# Tuning the mean nearest-neighbour distance of Ti3VO8 (C2/m) by shear strain between [010] and [100]

Question: at which shear strain between [010] and [100] does the mean nearest-neighbour distance of Ti3VO8 (C2/m) reach 1.942 Å, within 0.001 Å? Calculations with SevenNet-l3i5 in SevenNet answer it. Runs can be made only at 0, +1.8, +3.6 and +5.4 %. Settings in between cannot be run.

At 0 %, the first run gives 1.954 Å. A value that is too high at an end setting leaves one direction open. The search takes that direction. +1.8 % gives 1.952 Å.

Go further in the same direction. At +3.6 %, the result is 1.948 Å. By a linear estimate the target lies near +6.3 %. The nearest setting available is +5.4 %. Result: 1.941 Å. The target was 1.942 Å. This result is within the tolerance, so the search ends.